A mean nearest-neighbour distance of 2.6764 Å, within 0.0009 Å, is targeted for Al5InSb6 (Pm) by varying the biaxial strain in the (001) plane. All runs were made in UPET with PET-OMAD-S. Calculations can be carried out at -1, -0.5, 0, +0.5 and +1 % only.

A first calculation was made at 0 %, giving 2.6724 Å. The value so far is too low. Since stretching a crystal usually moves its atoms apart, the next run uses +1 %, which gives 2.6797 Å. A straight line through the last two runs reaches the target at about +0.55 %. The nearest available setting is +0.5 %, which gives 2.6765 Å. This falls within the tolerance, so the search is complete after three runs.